I have 12 films with (11-20) faces to choose from, and I want one with a minimum direct gap of 2.047 eV within 0.060 eV. I compute the minimum direct gap for one candidate at a time, with PBE in Quantum ESPRESSO 7.5. I start from earlier calculations, which give the mean nearest-neighbour distance for every candidate:

```
candidate,crystal structure,film,mean nearest-neighbour distance (Å)
Cd5Te4S(11-20),R3m,9.2 Å,2.73
AlGa2In2P5(11-20),R3m,8.0 Å,2.41
CaCdAsCl(11-20),P-6m2,9.3 Å,2.65
Pb5SeS4(11-20),R-3m,8.6 Å,2.77
ScInO3(11-20),R3c,8.2 Å,2.06
ZnCd2Te3(11-20),P3m1,4.6 Å,2.70
Pb2TeSe(11-20),R-3m,4.5 Å,2.91
CaCN2(11-20),R-3m,9.3 Å,1.53
BaHfBiSb(11-20),R3m,4.4 Å,3.01
K2PdC2(11-20),P-3m1,10.4 Å,2.05
NaBiSeS(11-20),R3m,4.1 Å,2.63
MgSnBi2(11-20),R3m,4.8 Å,2.86
```

Earlier results for films with (11-20) faces show that those with a larger mean nearest-neighbour distance mostly have a smaller minimum direct gap, and I used this to guide my choice.

The first candidate is Pb5SeS4(11-20), with a minimum direct gap of 1.402 eV.

The value is below the target. I therefore chose AlGa2In2P5(11-20), with its smaller mean nearest-neighbour distance of 2.41 Å, and got 1.608 eV.

Drawing a straight line through the two latest results suggests a mean nearest-neighbour distance of roughly 1.64 Å. The closest remaining crystal is CaCN2(11-20), at 1.53 Å, which yields 3.071 eV.

A straight line through the last two results puts the target at a mean nearest-neighbour distance of about 2.15 Å. Of the remaining candidates, ScInO3(11-20) comes nearest (2.06 Å), and it gives 2.000 eV.

I therefore ended the search here, since this is the crystal I set out to find.